Goal: an effective electron mass of 0.06 mₑ, with a tolerance of 0.01 mₑ. Candidates: 10 crystals that contain tellurium. Method: r2SCAN in the unnamed code, one crystal per run.

The minimum direct gap of every candidate is known from earlier calculations and listed below.

| candidate | minimum direct gap (eV) |
|---|---|
| MgCd5Te4Se2 (P3m1) | 0.91 |
| MgZn2Te2Se (Cm) | 1.47 |
| Li2Te (antifluorite) | 3.83 |
| NaAlTe2 (I-42d) | 2.87 |
| ZnCd4Te5 (Imm2) | 1.22 |
| Mg5Hg2Te6Se (Imm2) | 1.66 |
| AgInTe2 (I-42d) | 0.55 |
| Mg5TeSe3S (Imm2) | 2.62 |
| Mg2Zn4Te3S3 (Cm) | 1.24 |
| Zn2HgTe3 (P1) | 0.64 |

Earlier results for crystals that contain tellurium show that a larger minimum direct gap mostly goes with a larger effective electron mass. This guides the choice.

First up: Mg2Zn4Te3S3. Result: 0.22 mₑ.

Above target, so AgInTe2 is chosen for its smaller minimum direct gap of 0.55 eV. It yields 0.06 mₑ.

That matches 0.06 mₑ within the tolerance, so this is the crystal.